Question: which pressure gives MgZrF6 (Fm-3m) a lattice parameter a of 7.79 Å, to within 0.02 Å? Runs with SevenNet 0.13.0 at the SevenNet-0+D3(BJ) level settle it. The calculations are limited to 0, 5, 10 and 20 GPa.

First result: 8.05 Å, at 0 GPa.

Because pressure usually shortens the lattice parameters, a result that is too high points to 5 GPa. That run gives 7.91 Å.

A linear estimate from the last two runs puts the target at about 9.3 GPa, so we run the closest setting, 10 GPa, and get 7.80 Å.

That is within tolerance, so no further run is needed. The search took three runs.